For BaSnO3 (cubic perovskite), I searched for the biaxial strain in the (001) plane that gives a minimum optical phonon frequency of 106.68 cm⁻¹ within 0.40 cm⁻¹, using PBE in VASP 6.6.1. Only -0.5, 0, +0.5 and +1 % can be run, and nothing in between.

At 0 % the result is 113.30 cm⁻¹. The value is above target. To find the direction, a second run at +1 % gives 106.68 cm⁻¹. That is within the tolerance of the target, so the search stops here after two runs.